# Determination of the strain along [001] under uniaxial stress at which LaN (rock salt) attains a given transverse strain

At what strain along [001] under uniaxial stress does the transverse strain of LaN (rock salt) come to 0.64 %? A result within 0.06 % is accepted, and each run is made with r2SCAN+rVV10 in VASP. The settings at which a calculation may be performed are restricted to -2.4, -1.2, +1.2 and +2.4 %.

At -1.2 %, the calculation yields 0.33 %.

The next setting is fixed by the observation that a crystal that is stretched in one direction usually shrinks across it. As the present value is too low, the run is made at -2.4 %. It gives 0.68 %.

The target of 0.64 % is thus met at -2.4 %, where 0.68 % is obtained. In all, two runs were needed.

From interpolation between the runs, the setting for exactly 0.64 % is estimated to be about -2.26 %.